Question: which of the 15 crystals of space group Cmm2 has a volume per atom of 9.95 Å³, within 0.90 Å³? The volume per atom is calculated with PBE in VASP, one candidate at a time. The table gives the known mean atomic mass of each candidate.

```
candidate,mean atomic mass (u)
HfTi2VO8,38
Zr2HfSiO8,43
Si2GeSnO8,31
Zn2CdHgTe2Se2,107
Zn3Cd3C2S2,62
Cs3Rb2KBr3Cl3,80
Cr9PtOs5,108
Zn3CdTe2Se2,90
Zr2GeSn2C3,66
Zn2CdSnTe2Se2,97
Mg2ZnCdTe2Se2,80
Na2Ag2TeO,68
Rb2K2SeS4,51
DyFe2Co2B,67
HfGeSn2O8,51
```

Trend for crystals of space group Cmm2 from earlier results: higher mean atomic mass, mostly larger volume per atom. The candidates are chosen accordingly.

Starting with Rb2K2SeS4, the volume per atom comes out as 33.49 Å³. Too high. Next candidate, lower in mean atomic mass: Si2GeSnO8 (31 u), with 9.53 Å³. The target is 9.95 Å³, and this crystal meets it. Total: two runs.